Identification of a crystal with a given density among crystals of space group Amm2 that contain silicon

Among 11 crystals of space group Amm2 that contain silicon, we seek a crystal whose density equals 4.652 g/cm³ to within 0.300 g/cm³. Candidates are calculated one after the other with SevenNet-l3i5, using SevenNet 0.13.0.

For all candidates the mean atomic mass is available in advance. It is listed below.

```
candidate,mean atomic mass (u)
Ni3Pt2RuSi3,84
Ni3Pd2RuSi3,64
CoWSi,90
ZrTi3Si8,38
HfTiSi4,56
Hf2Co4SiGe3,84
ZrSiGe2O8,33
ScNbSi4,42
Zr5HfTi4Si6,62
TiCoSi4,37
W2Si3Ge,87
```

Among crystals of space group Amm2 that contain silicon, a higher mean atomic mass has mostly gone with a higher density in earlier results, and the choice is made accordingly. For Zr5HfTi4Si6, the first candidate, the calculation gives 5.881 g/cm³. This is too high, so a crystal with a lower mean atomic mass is taken next: ScNbSi4, with a mean atomic mass of 42 u. It gives 4.365 g/cm³. The crystal sought has thereby been found, after two runs in total.